We ask which of 10 crystals that contain silver has a Debye temperature of 263 K, within 7 K. The Debye temperature is calculated with PBEsol in VASP 6.6.1, one candidate at a time.

The volume per atom of every candidate is already known from earlier calculations and is collected below.

| candidate | volume per atom (Å³) |
|---|---|
| AgI (zinc blende) | 33.5 |
| LiAgPbN2 (P-4m2) | 14.8 |
| Mg4AgPd3Sb4 (P-43m) | 21.0 |
| BaAgTeF (P4/nmm) | 23.8 |
| AgBr (rock salt) | 22.8 |
| LiAgH2 (R-3m) | 10.1 |
| Cs2AgBiBr6 (Fm-3m) | 35.0 |
| NbAg (Cmmm) | 16.9 |
| CuAg (Pmmn) | 14.2 |
| Li3AgF4 (Pm-3m) | 11.3 |

Among crystals that contain silver, a larger volume per atom has mostly gone together with a lower Debye temperature in earlier results, and the search makes use of this. The first candidate is Cs2AgBiBr6, and its Debye temperature comes out as 141 K. That falls short of the target, which points to a smaller volume per atom. The next candidate is AgBr (22.8 Å³), and it yields 147 K. Since the value is too low, we move to a crystal with a smaller volume per atom, namely LiAgH2 at 10.1 Å³. Its result is 311 K. The last two results, joined by a straight line, point to a volume per atom of about 13.8 Å³. We take CuAg, whose volume per atom of 14.2 Å³ is closest, and obtain 259 K. That crystal meets the target within the tolerance, so the search concludes here, having taken four runs.